At which pressure does the Drude plasma energy of Ni3Ge (Cu3Au type) reach 1.83 eV, within 0.01 eV? We answer this with PBEsol calculations in the unnamed plane-wave code. The available settings are 0, 4, 8 and 12 GPa. No other settings can be run.

At 12 GPa, the first run gives 1.87 eV. After a first run at the end of the range that came out too high, only one direction is left. 8 GPa gives 1.84 eV. That is close enough to 1.83 eV. The search stops after two runs.